Which of 12 crystals that contain gallium has a Young's modulus of 84.8 GPa, within 4.0 GPa? I calculated the Young's modulus with PET-OMat-S in UPET, one candidate at a time.

I started from earlier calculations, which provide the formation energy of every candidate, as listed below.

| candidate | structure | formation energy (eV/atom) |
|---|---|---|
| Al2Ga3In3As8 | P3m1 | -0.302 |
| GaAs | zinc blende | -0.332 |
| NbGaRhRu | P4mm | -0.429 |
| Ga4Sb2AsP | P-42m | -0.209 |
| La3Mg3GaTl2 | P-6 | -0.411 |
| Al3GaSb3As | R3m | -0.202 |
| AlGaIn2Sb4 | I-4 | -0.122 |
| Al3GaFe2 | C2 | -0.245 |
| AlGa7Ag4 | Amm2 | 0.013 |
| CeGa2Co2 | I4/mmm | -0.376 |
| Al2GaIn2Sb5 | Cm | -0.122 |
| TiGaRu2 | P4/mmm | -0.578 |

In earlier results for crystals that contain gallium, a higher formation energy is mostly paired with a lower Young's modulus. I used that pattern to decide which candidate to try.

I began with Al3GaSb3As and got 75.2 GPa. The result is below the target, so I picked Al3GaFe2, whose formation energy is lower at -0.245 eV/atom. It gives 154.4 GPa. Fitting a straight line to the last two results suggests a formation energy of about -0.207 eV/atom. The nearest remaining candidate, Ga4Sb2AsP with -0.209 eV/atom, gives 84.7 GPa. That value is what I was looking for, so the search ends with this crystal.